# Matching a target effective electron mass across crystals of four elements

This page follows a search among 12 crystals of four elements for an effective electron mass of 0.68 mₑ, within 0.02 mₑ. Each candidate gets its own LDA calculation in SIESTA. A relaxation with PBE provides the crystal structures for these calculations. We start from the band gap of each candidate, which earlier calculations provide. These values appear in the table below.

| candidate | band gap (eV) |
|---|---|
| Sc10GaInN12 (C2/m) | 0.33 |
| Y2Sc2GaN5 (R3m) | 0.33 |
| GaInB2N4 (Pm) | 1.93 |
| MgZnCd2Te4 (Cm) | 0.87 |
| AlGa3InN5 (R3m) | 0.91 |
| NaLi7B4O10 (P1) | 4.28 |
| ZrHfSnO6 (P3m1) | 2.29 |
| Ba2SrZr3O9 (Cmmm) | 3.01 |
| ScAlIn2N4 (Cm) | 1.22 |
| YSc2AlN4 (Cm) | 0.32 |
| ZrSi2GeO8 (I-4m2) | 0.95 |
| CsLiAu2S2 (C2/m) | 2.19 |

The choice of candidates follows earlier results for crystals of four elements, in which those with a larger band gap mostly show a larger effective electron mass.

We begin with CsLiAu2S2 and obtain an effective electron mass of 0.36 mₑ. The result is too low. Next comes Ba2SrZr3O9, whose band gap is larger at 3.01 eV, and it yields 0.48 mₑ. Since the value is too low, we try NaLi7B4O10, which has a larger band gap (4.28 eV). It gives 0.69 mₑ. That makes this crystal the one we want, and we stop here.